The goal is a shear modulus of 116 GPa, within 5 GPa, among 9 crystals of space group P1. The candidates are calculated one by one with PET-OMAD-S in UPET.

From previous calculations we already know the volume per atom of each candidate. These values are listed here.

```
candidate      volume per atom (Å³)
Ta2NbW3C5                     11.19
Zn4Cd6Te3SeS6                 25.11
AlGa10SbP12                   20.74
Mg4ZrSi2SnN8                  12.16
Al3In3AsP5                    23.16
YSc2AlN4                      11.38
HfTa2Nb2C5                    11.20
Ga7Sb3As3P                    24.56
CdPb3Te2SeS                   28.51
```

For crystals of space group P1, earlier results suggest that the volume per atom and the shear modulus mostly move in opposite directions, so those with a larger volume per atom tend to have a lower shear modulus. This guides the choice. The search begins with Ta2NbW3C5, at 169 GPa. The target lies below this value. The next crystal should have a larger volume per atom, and Mg4ZrSi2SnN8, at 12.16 Å³, is chosen. Its result is 70 GPa. Below target. A candidate with a smaller volume per atom is taken: HfTa2Nb2C5, volume per atom = 11.20 Å³, giving 154 GPa. Because the result is too high, we choose YSc2AlN4 next, whose volume per atom of 11.38 Å³ is larger. Its value is 115 GPa. This crystal therefore fulfils the search, which ends after four runs.